**Selecting from crystals that contain oxygen by volume per atom**

Among 16 crystals that contain oxygen, we look for a volume per atom of 21.1 Å³, to within 0.4 Å³, running LAK in VASP for one candidate after another.

For guidance, the known mean atomic mass of each candidate appears in the following table.

| candidate | structure | mean atomic mass (u) |
|---|---|---|
| Sr4MgCdSi4O14 | P-4 | 34 |
| GeO2 | Fd-3m | 35 |
| BaSrAgSbO6 | I-4 | 55 |
| HfSnO4 | P-4m2 | 60 |
| CoPdO2 | R-3m | 49 |
| Li5TaO5 | C2/m | 27 |
| NbPO5 | P4/nmm | 29 |
| Ge2O3 | P2_1/c | 39 |
| WPb2TeO8 | I-4 | 71 |
| SiGeO4 | P2_1 | 27 |
| Ca2TiSiO6 | P4/mmm | 25 |
| Li4GeO4 | Cmcm | 18 |
| AgBiO2 | R-3m | 87 |
| SnO2 | P6_422 | 50 |
| Mo2As2O | R-3m | 72 |
| MgZnO2 | R-3m | 30 |

For crystals that contain oxygen, a higher mean atomic mass has mostly gone with a larger volume per atom in earlier results. The choice is guided by that. Starting with Ca2TiSiO6 gives 10.5 Å³. Below target, so the search moves to a higher mean atomic mass: Mo2As2O at 72 u gives 20.8 Å³. That matches the target of 21.1 Å³, so this is the crystal the search was looking for. Total: two runs.